Searching crystals of space group P4mm for a given formation energy

Which of 12 crystals of space group P4mm has a formation energy of -1.277 eV/atom, within 0.100 eV/atom? The formation energy is calculated with LDA in SIESTA, one candidate at a time.

Known values of the mean nearest-neighbour distance, from earlier calculations:

```
candidate	mean nearest-neighbour distance (Å)
Li2Be2CS	2.053
Al3PtRhIr	2.581
Al2BiSb	2.788
BaZrNbPbO6	2.193
Cs3TaNb2O9	2.088
Sr2SnPbO6	2.167
MgZrO3	2.011
BaSrZrNbO6	2.186
MgTiO3	1.875
GeSnCl2O2	2.381
Sc2CuAg	2.732
CdCoIrSi	2.470
```

For crystals of space group P4mm, earlier results link a larger mean nearest-neighbour distance to a higher formation energy in most cases, which helps pick the next candidate.

For Sc2CuAg, the first candidate, the formation energy comes out as -0.145 eV/atom. That is too high, so the next candidate has a smaller mean nearest-neighbour distance: CdCoIrSi, at 2.470 Å. It gives -0.345 eV/atom. Above the target. BaZrNbPbO6 has a smaller mean nearest-neighbour distance, 2.193 Å, and gives -3.107 eV/atom. A straight line through the last two results puts the target at a mean nearest-neighbour distance of about 2.377 Å. GeSnCl2O2 comes nearest among those left, at 2.381 Å, and gives -1.306 eV/atom. This is the crystal that was looked for, so the search ends.